Locating the strain along [100] under uniaxial stress at which HfO2 (P2_1/c) attains a target band gap

For HfO2 (P2_1/c), we seek the strain along [100] under uniaxial stress that yields a band gap of 5.85 eV to within 0.01 eV, by means of HSE06@PBE calculations in GPAW. The crystal structures had previously been relaxed with PBE. The search is restricted to the discrete settings -3, -1.5, 0, +1.5 and +3 %.

At 0 %, the first run returns 5.78 eV.

This falls short of the target, and a single run does not indicate the direction of change, so a second run is performed at -1.5 %, giving 5.81 eV.

A linear estimate from the two latest runs gives approximately -3.5 %. Running at the nearest available setting, -3 %, yields 5.85 eV.

As this matches 5.85 eV within the tolerance, the procedure is complete after three runs.

The runs described above are listed below in the order in which they were carried out.

```
strain (%)  band gap (eV)
0                    5.78
-1.5                 5.81
-3                   5.85
```